Which of 8 cadmium-doped crystals has a change in volume per atom of 2.69 %, within 0.10 %? The change in volume per atom is calculated with PET-OMat-S+D3(BJ) in UPET for one candidate at a time.

The distance to the site's neighbours of every candidate is known from previous calculations and is collected in the following table.

| candidate | crystal structure | defect | mean distance to neighbours (Å) |
|---|---|---|---|
| AlGa3P4 | P-43m | Cd-doped, cell of 32 atoms | 2.499 |
| Al2TeSe | P3m1 | Cd-doped, cell of 32 atoms | 2.672 |
| InAlN2 | P3m1 | Cd-doped, cell of 36 atoms | 2.282 |
| LiHF2 | R-3m | Cd-doped, cell of 64 atoms | 2.236 |
| Al2Ga2GeO8 | C2/m | Cd-doped, cell of 26 atoms | 2.210 |
| AlGaSbAs | Pmm2 | Cd-doped, cell of 32 atoms | 2.692 |
| AlInSbAs | R3m | Cd-doped, cell of 32 atoms | 2.707 |
| GaIn2AsP2 | Cm | Cd-doped, cell of 36 atoms | 2.559 |

The choice of candidates rests on earlier results for cadmium-doped crystals: in these, a larger distance to the site's neighbours usually comes with a smaller change in volume per atom. For Cd-doped Al2TeSe, the first candidate, the calculated change in volume per atom is 0.65 %. Too low a result calls for a smaller distance to the site's neighbours. The choice falls on Cd-doped AlGa3P4, whose distance to the site's neighbours is 2.499 Å, and it gives 1.44 %. The last two results, joined by a straight line, point to a distance to the site's neighbours of about 2.225 Å. The next candidate is Cd-doped LiHF2, whose distance to the site's neighbours of 2.236 Å comes closest, and it gives 2.76 %. With this result the search is complete after three runs, and this crystal is the one sought.